The mean nearest-neighbour distance of Ba2ZrTiO6 (P4mm) as a function of biaxial strain in the (110) plane

The search concerns Ba2ZrTiO6 (P4mm) and asks which biaxial strain in the (110) plane brings its mean nearest-neighbour distance to 2.111 Å, within 0.001 Å. The answer is obtained from PET-OMAD-S calculations in UPET 0.3.1. Calculations are available only at -3, -2, -1 and 0 %.

Initially, a run is made at 0 %. It returns 2.133 Å.

Stretching a crystal usually moves its atoms apart, as is known. As the value so far is too high, the search continues with −2 %, which produces 2.119 Å.

A straight line through the last two runs reaches the target at about −3.1 %. The nearest available setting lies at −3 %, where the result is 2.110 Å.

The result meets the target of 2.111 Å within the tolerance, so the search stops after three runs.